### Screening crystals of space group Imma for density

Among 15 crystals of space group Imma, one with a density of 4.2 g/cm³, to within 0.4 g/cm³, is sought. Each candidate is calculated in turn with PET-OMAD-S in UPET. The mean atomic mass is already known for each candidate:

```
candidate,mean atomic mass (u)
HfSnSe4,102.2
TaVRe,139.4
LuGaSn,121.1
HfVRe,138.5
ZrNbW,122.7
NbVC2,42.0
ScTaC2,62.5
ZnAlInO4,38.7
Sn2C,83.1
WSnS4,71.8
ZrTaW,152.0
MgAlGaO4,26.4
Tl2BrCl,131.0
ZrVW,108.7
Ti4SiC,38.6
```

For crystals of space group Imma, earlier results link the mean atomic mass to the density: where the mean atomic mass is higher, the density is mostly higher. The choice of candidates follows this. HfVRe comes first and gives a density of 14.1 g/cm³. Since the value is above the target, MgAlGaO4 is chosen for its lower mean atomic mass of 26.4 u. Its result is 4.4 g/cm³. This is the crystal that was looked for, and the search ends.